Which of 13 crystals of two elements has a density of 9.77 g/cm³, within 0.30 g/cm³? To answer this, the candidates are calculated one at a time with PET-OMat-S in UPET.

For each candidate, the known mean atomic mass is listed below.

| candidate | structure | mean atomic mass (u) |
|---|---|---|
| Pt3Pb | Cu3Au type | 198.11 |
| InAg3 | Cu3Au type | 109.61 |
| Co3Pd2 | P-3m1 | 77.93 |
| BeO | P4_2/mnm | 12.51 |
| GdCu | CsCl type | 110.40 |
| Al7Cu | Fm-3m | 31.55 |
| Ti3Ga | I4/mmm | 53.33 |
| MgCu | CsCl type | 43.93 |
| Fe4Co | Fmmm | 56.46 |
| Nb5C6 | P6_3/mcm | 48.78 |
| CoNi3 | I4/mmm | 58.75 |
| HoSe | rock salt | 121.95 |
| FeCu3 | P4/mmm | 61.62 |

Earlier work on crystals of two elements gives a rule. A higher mean atomic mass mostly means a higher density. The search follows this rule. The search starts with BeO. It gives 2.83 g/cm³. This is too low. So the next candidate should have a higher mean atomic mass. It is InAg3, with a mean atomic mass of 109.61 u. It gives 9.58 g/cm³. So this crystal meets the target of 9.77 g/cm³. The search stops.